# Locating the strain along [010] under uniaxial stress at which InCl (Cmcm) attains a given volume per atom

The strain along [010] under uniaxial stress at which the volume per atom of InCl (Cmcm) attains 27.563 Å³, within 0.030 Å³, was located by means of PBEsol calculations in VASP 6.6.1. Runs are available at -2.4, -1.2, 0, +1.2 and +2.4 % and at no other settings.

The first run was performed at −2.4 % and gave 27.265 Å³. The value obtained so far was too low. Since stretching a crystal usually gives it more volume, the next run used 0 %, which gave 27.549 Å³. With this value inside the tolerance, the search was concluded.